This search covers 13 point defects in crystals that contain nitrogen. The target is a defect formation energy of 9.0 eV, with a tolerance of 0.5 eV, and I calculate the candidates singly with PBEsol in the unnamed code. Earlier calculations already provide the outward shift of the neighbours of each candidate. I list these values here.

\begin{tabular}{lrrr}
\hline
candidate & crystal structure & defect & mean outward shift of neighbours (Å) \\
\hline
Zr2HfTi2N5 & Cm & Ti vacancy (site 1 of 2), cell of 29 atoms & 0.1 \\
YScInN3 & P3m1 & Y-on-In antisite, cell of 24 atoms & 0.0 \\
Si3N4 & I-43d & N vacancy, cell of 27 atoms & -0.1 \\
Hf2Ti3CN4 & R-3m & N vacancy (next to 6 Ti), cell of 39 atoms & 0.1 \\
MgGa2GeN4 & I-4 & Mg vacancy, cell of 39 atoms & 0.1 \\
GaAlN2 & Cm & Ga vacancy (site 1 of 3), cell of 35 atoms & 0.2 \\
Ru2WN3 & P3m1 & W vacancy (site 2 of 2), cell of 47 atoms & -0.1 \\
Zr2CN & P4/mmm & C vacancy, cell of 31 atoms & 0.1 \\
Zr2Nb3SiCN3 & Cm & Nb vacancy (6-fold site), cell of 29 atoms & 0.2 \\
SiGeSnN4 & Pm & Si-on-Sn antisite (site 1 of 2), cell of 28 atoms & -0.3 \\
Ga3InN4 & P6\_3mc & Ga-on-In antisite, cell of 48 atoms & -0.2 \\
ScAl2InN4 & I-4 & Sc vacancy, cell of 31 atoms & 0.4 \\
ZrTiNbN3 & Imm2 & Zr-on-Nb antisite, cell of 30 atoms & 0.0 \\
\hline
\end{tabular}

Among point defects in crystals that contain nitrogen, earlier results show that a larger outward shift of the neighbours mostly goes with a higher defect formation energy. I let this guide which candidate to try. The first candidate is the Y-on-In antisite in YScInN3, with a defect formation energy of -3.8 eV. Since the result is too low, I moved to the Sc vacancy in ScAl2InN4, whose outward shift of the neighbours is larger at 0.4 Å. The result is 9.1 eV. This crystal meets the target of 9.0 eV, and I stopped the search here.